The aim is to find, among 11 crystals that contain iron, one with a density of 9.256 g/cm³, to within 0.200 g/cm³. Candidates are calculated one after another with LDA, using Quantum ESPRESSO 7.5.

For every candidate the mean atomic mass is known in advance. It is given in the table below.

\begin{tabular}{lrr}
\hline
candidate & structure & mean atomic mass (u) \\
\hline
FeS & P4/nmm & 44.0 \\
Fe3OsC4 & R3 & 50.7 \\
FeHO2 & Cmcm & 22.2 \\
Fe2CoNi & P4/mmm & 57.3 \\
Fe2Ni2Pd3Ir & Pmmm & 92.6 \\
Ca2FeI6 & Fm-3m & 99.7 \\
MnFe2Si & Heusler & 48.7 \\
Fe4Co3Pd & Im-3m & 63.3 \\
FeCoB & Ima2 & 41.9 \\
BaYFeCuO5 & P4mm & 47.3 \\
CdFeF4 & P4/mmm & 40.7 \\
\hline
\end{tabular}

Among crystals that contain iron, a higher mean atomic mass has mostly gone with a higher density in earlier results. The search uses this to pick candidates.

The first candidate is Fe2CoNi, with a density of 9.004 g/cm³.

That is below the target, so the next candidate has a higher mean atomic mass: Fe2Ni2Pd3Ir, at 92.6 u. It gives 12.290 g/cm³.

The linear estimate from the last two results is a mean atomic mass of about 60.0 u. The closest remaining candidate is Fe4Co3Pd (63.3 u). It gives 9.337 g/cm³.

The result is within the tolerance. This is the crystal we were searching for.